# Finding the biaxial strain in the (110) plane at which AlAgTe2 (I-42d) reaches a given minimum direct gap

For AlAgTe2 (I-42d), the minimum direct gap depends on the biaxial strain in the (110) plane. The aim is a minimum direct gap of 1.195 eV, within 0.006 eV. We calculate it with AM05 in VASP. The choice of setting is limited. A run can be made at -1.6, -0.8, 0, +0.8 and +1.6 % only.

The first run, at 0 %, gives 1.127 eV. The value is too low, but one run gives no direction. A further run at +0.8 % is needed. It yields 1.094 eV. Drawing a straight line through the last two points, we expect the target near -1.65 %. The run at -1.6 %, the nearest setting, gives 1.191 eV. The result is close enough to 1.195 eV. The search is complete after three runs.

The table below lists all runs described above, in the order in which they were made.

```
strain (%),minimum direct gap (eV)
0,1.127
0.8,1.094
-1.6,1.191
```